We seek the pressure at which La2SnS2N2 (P-6m2) has a volume per atom of 20.537 Å³, within 0.030 Å³. The answer comes from r2SCAN calculations in VASP. The calculations can be done at 0, 1, 2 and 3 GPa only.

We start at 2 GPa. The result is 20.100 Å³. The value so far is too low. It is known that pressure lowers the volume per atom. The next run therefore used 0 GPa and gave 20.529 Å³. This matches the target within the tolerance, so the search ends after two runs.